The task here is to pick out, from 12 crystals that contain phosphorus, one with a maximum zone-centre phonon frequency without LO shift of 835 cm⁻¹ to within 40 cm⁻¹. The maximum zone-centre phonon frequency without LO shift is calculated one crystal after another, using PET-MAD-S 1.6+D3(BJ) in UPET 0.3.1.

Here is the volume per atom for each candidate, taken from earlier calculations.

| candidate | structure | volume per atom (Å³) |
|---|---|---|
| InB5PN5 | Cm | 12.6 |
| B7Sb4P3 | R3m | 15.0 |
| Al2InP3 | I-4m2 | 21.8 |
| ScAl2Ga3P6 | P3m1 | 21.0 |
| Nb4As3P | C2 | 16.9 |
| AgPO3 | Fd-3m | 9.6 |
| AlInAsP | R3m | 23.9 |
| NbP | I4_1md | 15.7 |
| AlGa4Sb3AsP | Cm | 25.3 |
| B8AsPN6 | Pmm2 | 11.0 |
| LiHgP | half-Heusler | 18.5 |
| GaIn4Sb4P | Cm | 31.2 |

For crystals that contain phosphorus, previous results show the maximum zone-centre phonon frequency without LO shift is mostly lower where the volume per atom is larger. We use this to pick the next candidate.

1. Candidate 1 is GaIn4Sb4P, with a maximum zone-centre phonon frequency without LO shift of 300 cm⁻¹.
2. Too low. Going to a smaller volume per atom, I picked AlInAsP (23.9 Å³), which gives 377 cm⁻¹.
3. The result is below the target, so the next candidate should have a smaller volume per atom. Nb4As3P has 16.9 Å³ and comes out at 349 cm⁻¹.
4. With Nb4As3P, the result moved off target despite its volume per atom. The search goes on. Since that falls short, we go for a smaller volume per atom. AgPO3, with a volume per atom of 9.6 Å³, gives 852 cm⁻¹.

That matches the target of 835 cm⁻¹, and the search is done after four runs.